### Screening of crystals of space group P-3m1 for a target elastic constant C12

Which of 10 crystals of space group P-3m1 has an elastic constant C12 of 25.01 GPa, within 4.00 GPa? The elastic constant C12 is calculated with PET-OMat-S in UPET, one candidate at a time. The mean nearest-neighbour distance of each candidate is known from earlier calculations and is listed in the following table.

```
candidate    mean nearest-neighbour distance (Å)
Zr2InSe3                                  2.8397
CoAuSn2                                   2.6407
HfNb2CN2                                  2.2103
Hf4Sn2CN                                  2.4619
ScMn2Sb2                                  2.7416
CuAuSb2                                   2.7388
TiCrAlC                                   2.1948
Al3Co2                                    2.4278
Al6Co2RhIr3                               2.5419
YTi2Si2                                   2.6301
```

For crystals of space group P-3m1, a lower elastic constant C12 has mostly been found together with a larger mean nearest-neighbour distance in earlier results, and candidates are chosen on this basis.

1. For Hf4Sn2CN, the first candidate, an elastic constant C12 of 91.91 GPa is calculated.
2. As the value lies above the target, ScMn2Sb2 is selected, having a larger mean nearest-neighbour distance of 2.7416 Å. It gives 24.32 GPa.

The target, 25.01 GPa, is met by this crystal, which is therefore the one sought.